**Search over strain along [0001] under uniaxial stress for a chosen density of Ta3Nb5N8 (P3m1)**

Using PET-OMAD-S in UPET, I search for the strain along [0001] under uniaxial stress that gives Ta3Nb5N8 (P3m1) a density of 10.87 g/cm³, with a tolerance of 0.01 g/cm³. Calculations can be run at 0, +0.5, +1 and +1.5 %, but not at values in between or beyond these.

I start at +1.5 %, which gives 10.80 g/cm³. At this point the result was too low. It is known that stretching a crystal usually lowers its density, so the next run used +1 % and gave 10.84 g/cm³. A linear estimate from the last two runs puts the target near +0.62 %, so I run at +0.5 %, the closest setting available. It gives 10.87 g/cm³. This result is close enough to the target of 10.87 g/cm³, and I end the search after three runs.

All runs described so far are summarized below, listed in the order they were made.

```
strain (%)  density (g/cm³)
1.5                   10.80
1                     10.84
0.5                   10.87
```